The aim is to find, among 13 crystals of three elements, one with a volume per atom of 18.6 Å³ (tolerance 0.7 Å³). Each candidate is calculated in turn with PBE in VASP. Mean atomic mass is available for all candidates beforehand:

\begin{tabular}{lr}
\hline
candidate & mean atomic mass (u) \\
\hline
HfSn3Te8 (R-3m) & 129.62 \\
Ta2Cd2O7 (Fd-3m) & 63.52 \\
Lu4Ni13C4 (Cmmm) & 71.95 \\
CoAg2Pb (Heusler) & 120.47 \\
SrNi4Sn2 (I4/mcm) & 79.97 \\
La2SnS5 (Pbam) & 69.60 \\
KTaSe3 (cubic perovskite) & 91.39 \\
MnPtSn (half-Heusler) & 122.91 \\
Zr4GeC3 (P-43m) & 59.19 \\
TiMo3N4 (P-3m1) & 48.97 \\
CaMgO2 (R-3m) & 24.10 \\
Mg5PbSe6 (P3m1) & 66.88 \\
Li3AuI4 (I4/mmm) & 90.67 \\
\hline
\end{tabular}

Earlier results for crystals of three elements show that those with a higher mean atomic mass mostly have a larger volume per atom. That guides the choice here.

The first run, for CaMgO2, gives 11.8 Å³. Too low, so next a crystal with a higher mean atomic mass: Zr4GeC3 (59.19 u), which gives 18.9 Å³. That is close enough to 18.6 Å³ to be within the tolerance, so this crystal is the one sought.